### Search among crystals that contain molybdenum for a target maximum atomic spin moment

Among 8 crystals that contain molybdenum, one with a maximum atomic spin moment of 2.52 μB, within 0.05 μB, is sought. The maximum atomic spin moment is calculated for one candidate after another with LDA in Quantum ESPRESSO. The crystal structures had been relaxed beforehand with PBE.

Earlier calculations give the following values of the density of states near the Fermi level for the candidates.

```
candidate          DOS within 0.2 eV of the Fermi level (states/eV per atom)
CrMoB4 (Immm)                                                           0.60
CrMoC2 (P4/mmm)                                                         0.75
MnMoB2 (I4_1md)                                                         0.53
FeMoB2 (I4_1md)                                                         0.54
Ba2FeMoO6 (Fm-3m)                                                       0.21
MnMoP2 (P-3m1)                                                          0.52
CrMoC2 (R-3m)                                                           0.72
CrMoB4 (P6/mmm)                                                         0.67
```

For crystals that contain molybdenum, a higher density of states near the Fermi level has mostly been found together with a smaller maximum atomic spin moment. The next candidate is chosen on this basis. For CrMoC2 (R-3m), taken first, the maximum atomic spin moment is found to be 1.34 μB. As the value is too low, MnMoP2 is calculated next, its density of states near the Fermi level being lower at 0.52 states/eV per atom. The result is 1.46 μB. The value lies below the target. The next candidate, Ba2FeMoO6, has a lower density of states near the Fermi level (0.21 states/eV per atom) and yields 3.52 μB. No crystal was found. To reach 2.52 μB, a density of states near the Fermi level between 0.21 states/eV per atom and 0.52 states/eV per atom would be required according to the results and the search rule, and no untried candidate has one. The value for Ba2FeMoO6, 3.52 μB, came closest.